The target is a volume per atom of 17.314 Å³ for Ti2Pt2SiGe (P-4m2), with an accepted deviation of 0.010 Å³. The required strain along [100] under uniaxial stress is found from a series of PBE calculations in CP2K. The available settings are limited to -3.6, -2.4, -1.2 and 0 %, and no runs are possible at other values.

At 0 %, a value of 17.527 Å³ is obtained in the first run.

So far the result is too high. It is known that stretching a crystal usually gives it more volume. The search is therefore moved to −2.4 %, and 17.377 Å³ is obtained.

From a linear estimate based on the last two results, the target is expected near −3.4 %. The closest setting that can be used is −3.6 %, where 17.309 Å³ is obtained.

The search therefore ends, the target of 17.314 Å³ having been reached within the tolerance after three runs.